Which of 11 zinc vacancies has a defect formation energy of 2.6 eV, within 0.1 eV? The defect formation energy is calculated with PBE in VASP, one candidate at a time. From earlier calculations, the outward shift of the neighbours is known for every candidate:

\begin{tabular}{lrrr}
\hline
candidate & crystal structure & defect & mean outward shift of neighbours (Å) \\
\hline
Zn2BeTeS2 & Imm2 & Zn vacancy (next to 4 S), cell of 29 atoms & -0.030 \\
ZnCd2HgSe4 & P3m1 & Zn vacancy, cell of 31 atoms & -0.016 \\
Zn5CdO6 & Pmm2 & Zn vacancy (site 2 of 3), cell of 23 atoms & 0.201 \\
Mg2Zn5O7 & R3m & Zn vacancy (site 3 of 5), cell of 41 atoms & 0.238 \\
MgZn4O5 & R3m & Zn vacancy (site 1 of 4), cell of 29 atoms & 0.241 \\
Zn2Cd3HgSe6 & P3m1 & Zn vacancy (site 1 of 2), cell of 35 atoms & -0.004 \\
ZnCd2Te3 & P3m1 & Zn vacancy (site 2 of 2), cell of 35 atoms & -0.034 \\
MgZnGe2O6 & Pmc2\_1 & Zn vacancy, cell of 39 atoms & 0.126 \\
MgZn3Cd2O6 & P3m1 & Zn vacancy (site 3 of 3), cell of 35 atoms & 0.517 \\
Zn4CdSeS4 & Imm2 & Zn vacancy (site 2 of 4), cell of 29 atoms & 0.020 \\
ZnIn2O4 & spinel & Zn vacancy, cell of 27 atoms & 0.184 \\
\hline
\end{tabular}

In earlier results for zinc vacancies, crystals with a larger outward shift of the neighbours mostly show a higher defect formation energy, and the candidates are chosen accordingly.

1. For the first candidate, the Zn vacancy in ZnIn2O4, the result is 6.1 eV.
2. Since the result is too high, the Zn vacancy in ZnCd2Te3 is chosen for its smaller outward shift of the neighbours (-0.034 Å). It gives 2.4 eV.
3. From a linear estimate through the last two results, the target lies near an outward shift of the neighbours of -0.022 Å. The closest remaining candidate is the Zn vacancy in ZnCd2HgSe4, at -0.016 Å, giving 2.9 eV.
4. The Zn vacancy in Zn2BeTeS2 follows, as its outward shift of the neighbours of -0.030 Å is smaller and the last result was too high. The result is 2.6 eV.

The search is complete, since this crystal's result is within the tolerance.